At which biaxial strain in its plane does the band gap of Ge5Sn3Se4S4 (single layer) come to 0.852 eV, within a tolerance of 0.020 eV? Calculations with PBEsol, carried out in VASP, are used to answer this. Runs were possible at 0, +1, +2 and +3 % only, and the discussion below is confined to these settings.

At +3 %, the initial calculation yields a value of 0.989 eV. With the initial run placed at the end of the range and its result lying above the target, every remaining candidate setting lies on a single side. Of these, +2 % is taken next, and it gives 0.858 eV. The result agrees with the target of 0.852 eV to within the tolerance, so no further runs are required.